A target substitution energy among lead-doped crystals

Which of 9 lead-doped crystals has a substitution energy of 8.3 eV, within 0.2 eV? I calculate the substitution energy with PBEsol in VASP, one candidate at a time.

From earlier calculations I already know the distance to the site's neighbours of each candidate:

```
candidate   crystal structure                             defect  mean distance to neighbours (Å)
GeSb2Te3Se                  –  Pb-doped, sheet, cell of 28 atoms                            3.137
LaCrO3                   R-3c         Pb-doped, cell of 40 atoms                            2.705
Al3GaSb3As                R3m         Pb-doped, cell of 32 atoms                            2.891
Al3Ga2AsP4                R3m         Pb-doped, cell of 30 atoms                            2.672
Si4Ge3Sn                 P3m1         Pb-doped, cell of 32 atoms                            2.583
Cr2CdSe4               spinel         Pb-doped, cell of 28 atoms                            2.852
Sr2SnS4                  Ama2         Pb-doped, cell of 28 atoms                            2.506
ScTaC2                   R-3m         Pb-doped, cell of 28 atoms                            2.372
AlInAs2                 P-4m2         Pb-doped, cell of 32 atoms                            2.763
```

Within lead-doped crystals, the earlier data show that a larger distance to the site's neighbours usually means a lower substitution energy. This guides which crystal I look at next. I start with Pb-doped GeSb2Te3Se, whose substitution energy comes out as −0.1 eV. Too low, so the next candidate should have a smaller distance to the site's neighbours. I pick Pb-doped Sr2SnS4, with 2.506 Å, which gives 1.3 eV. To bring the value up, I go to a crystal with a smaller distance to the site's neighbours: Pb-doped ScTaC2 (2.372 Å). It gives 8.2 eV. With this crystal I have found the one with 8.3 eV, after three runs in all.